Among 15 crystals of space group Imm2, which reaches an estimated Vickers hardness of 2.28 GPa to within 0.09 GPa? Calculations with SevenNet at the SevenNet-0 level, one crystal at a time, decide it. The bulk modulus of each candidate is known from earlier calculations and listed below.

| candidate | bulk modulus (GPa) |
|---|---|
| GaIn4Sb4As | 37.74 |
| In3Sb2P | 39.46 |
| Al3As2P | 79.35 |
| In3SbAsP | 42.52 |
| Al2B3Sb5 | 78.00 |
| Si4Ge3Sn3 | 57.25 |
| Al2In3As5 | 49.93 |
| In3As2P | 46.29 |
| In3AsPN | 60.54 |
| AlGa3InSb5 | 41.27 |
| AlIn2SbAs2 | 46.10 |
| Ga5As4P | 62.43 |
| AlGaIn3P5 | 64.61 |
| GaIn4As4P | 46.82 |
| AlGa2SbAs2 | 51.78 |

The choice is guided by earlier results for crystals of space group Imm2: where the bulk modulus is higher, the estimated Vickers hardness is mostly higher.

First up is AlIn2SbAs2: 2.63 GPa.

Since the value is too high, we pick AlGa3InSb5 with its lower bulk modulus (41.27 GPa) and obtain 2.25 GPa.

That is within tolerance. This crystal is the one looked for, and the search ends.